Search over share of Mg replaced by Cd for Mg3ZnO4 (Pmmm). Goal: density 4.5 g/cm³ ± 0.2 g/cm³. Each run uses r2SCAN in the unnamed code. The available settings are limited to 0, 33.3, 66.7 and 100 %.

Starting at 66.7 %, the calculation gives 6.8 g/cm³.

Too high. With one run the direction is unknown, so a second run is made at 0 %: 4.5 g/cm³.

This meets the target of 4.5 g/cm³ within tolerance, so no further runs are needed.